Finding the pressure at which NiPdSiGe (Pm) reaches a target lattice parameter a

The question is at which pressure the lattice parameter a of NiPdSiGe (Pm) reaches 5.4356 Å, within 0.0040 Å. This can be answered with calculations using WC in SIESTA. Of all the settings one might want, only 0, 3, 6 and 9 GPa can actually be computed.

I started at 3 GPa, which gives 5.4727 Å.

The value so far is too high. Since pressure usually shortens the lattice parameters, the next setting to try is 6 GPa, which gives 5.4362 Å. That falls within the tolerance around the target, which ends the search.